The aim here is a strain normal to the plane of 0.42 % for MgGeO3 (Cmcm), accurate to 0.09 %, and the setting to vary is the biaxial strain in the (010) plane. All runs use vdW-DF-cx in VASP. We should keep in mind that runs can only be made at the following settings: -2, -1, +1 and +2 %.

At +2 %, the starting point, the result is −0.93 %.
The value so far is too low. Since a crystal that is stretched in a plane usually gets thinner across it, the next setting should lie on the side this indicates, and so we take −1 %, which gives 0.47 %.
This result is within the tolerance, so the search is finished.